How the strain along [001] under uniaxial stress can bring Ba2ZrTiO6 (P4/mmm) to a wanted volume per atom

In this section I look for the strain along [001] under uniaxial stress that brings the volume per atom of Ba2ZrTiO6 (P4/mmm) to 14.147 Å³, within 0.010 Å³, with calculations done in Quantum ESPRESSO 7.5 at the PBE level. Only the settings -1.6, -0.8, 0, +0.8 and +1.6 % were available for the runs.

The first run, at 0 %, gives 14.085 Å³. Physics gives a clear hint here: stretching a crystal usually gives it more volume. With the value too low, the next setting to try was +1.6 %, and it produced 14.205 Å³. From a linear estimate based on the last two runs, the target should be reached at about +0.83 %. Running at the nearest available setting, +0.8 %, gives 14.144 Å³. As this falls within the allowed deviation from 14.147 Å³, the search stopped here, having taken three runs in total.